# Finding the biaxial strain in the (010) plane that gives Al2GaInO6 (Cm) a chosen mean nearest-neighbour distance

At which biaxial strain in the (010) plane does the mean nearest-neighbour distance of Al2GaInO6 (Cm) reach 1.8765 Å, within 0.0020 Å? Calculations with MACE-MPA-0 in MACE 0.3.16 answer this. The possible settings are 0, +1.5, +3 and +4.5 %. Values between them were not calculated.

The first run, at 0 %, gives 1.8643 Å.

So far the value was too low. The search moved to +1.5 % because stretching a crystal usually moves its atoms apart. This run gave 1.8757 Å.

This is close enough to the target. The search took two runs in all.